The question here is which of 12 crystals that contain bismuth has a Debye temperature of 211.8 K, within 10.0 K. The Debye temperature is calculated with PET-OMat-S in UPET, one candidate at a time. Below, each candidate is listed with its mean atomic mass, which was known beforehand.

| candidate | mean atomic mass (u) |
|---|---|
| AuBi (NiAs type) | 202.97 |
| LaFe2BiO6 (R3) | 55.56 |
| Ga3InBBi5 (R3m) | 137.97 |
| Cd2Ge2BiAs2P (C2) | 94.98 |
| RbBiTe2 (R-3m) | 137.41 |
| NaLaBiI (P4/mmm) | 124.44 |
| Ga5BiSb4 (Cm) | 104.46 |
| Sc2FeBiO6 (Cm) | 45.07 |
| Sc3BBi (Pm-3m) | 70.93 |
| Cr2BiSb (P-6m2) | 108.68 |
| Pt4Bi5P3 (R3) | 159.85 |
| Al5BiSb4 (R3m) | 83.09 |

What helps here is that, for crystals that contain bismuth, earlier results show a higher mean atomic mass mostly going with a lower Debye temperature. I picked candidates on that basis.

First came Sc3BBi. Its Debye temperature came out at 395.2 K. Since the result is above the target, I moved to a higher mean atomic mass and took Pt4Bi5P3 (159.85 u), which gave 208.0 K. That matches the target of 211.8 K within the tolerance, so this is the crystal I was looking for. It took two runs to find it.